**A search over pressure for the wanted lattice parameter a of Si3N4 (P6_3/m)**

Here is the question. At which pressure does the lattice parameter a of Si3N4 (P6_3/m) reach 7.587 Å, within 0.006 Å? We answer it with PBE+D3(BJ) calculations in SIESTA. Nothing between the listed points is computed. The available settings are 0, 3, 6 and 9 GPa.

The search begins at 6 GPa, which gives 7.573 Å. The value came out too low. What we know is that pressure usually shortens the lattice parameters. So 0 GPa is the sensible next step. It gives 7.638 Å. Now the target is caught between 0 GPa and 6 GPa. We run at 3 GPa. The result is 7.605 Å. So no available setting meets the target of 7.587 Å. The neighbours 3 GPa and 6 GPa bracket it. Both results miss the tolerance. The nearer one is 6 GPa, giving 7.573 Å. A linear estimate puts the target at about 4.7 GPa.